# Screening crystals that contain oxygen for a chosen formation energy

One at a time, 10 crystals that contain oxygen are calculated with vdW-DF2 in SIESTA until one has a formation energy of -2.20 eV/atom, within 0.06 eV/atom. For each candidate, the mean nearest-neighbour distance is known from earlier calculations:

| candidate | structure | mean nearest-neighbour distance (Å) |
|---|---|---|
| Si2GeO6 | C2 | 1.673 |
| NiO2 | P6_3/mmc | 1.933 |
| Ta3RhO8 | P2/m | 1.994 |
| Sr2ZrTiO6 | Pmna | 2.157 |
| Ca3ZnO4 | P-43m | 2.173 |
| Zr8O13 | R-3 | 2.131 |
| SnSiO4 | C222_1 | 1.732 |
| ScGaO3 | P6_3/mmc | 2.031 |
| Ti2GeO6 | C2 | 1.819 |
| Ta2O5 | I4/mmm | 1.938 |

In earlier results for crystals that contain oxygen, mean nearest-neighbour distance and formation energy mostly move in opposite directions, a larger mean nearest-neighbour distance coming with lower values of formation energy. The next candidate is chosen accordingly.

1. The search starts with Sr2ZrTiO6: -3.65 eV/atom.
2. The value is too low, so Ti2GeO6 is tried next for its smaller mean nearest-neighbour distance of 1.819 Å. It gives -2.71 eV/atom.
3. That is too low, so a crystal with a smaller mean nearest-neighbour distance comes next: SnSiO4, with 1.732 Å. It gives -1.99 eV/atom.

After three runs, the search ends without a match. The mean nearest-neighbour distance sought lies between 1.732 Å and 1.819 Å, and none of the remaining candidates has a value there. The nearest was SnSiO4's, at -1.99 eV/atom.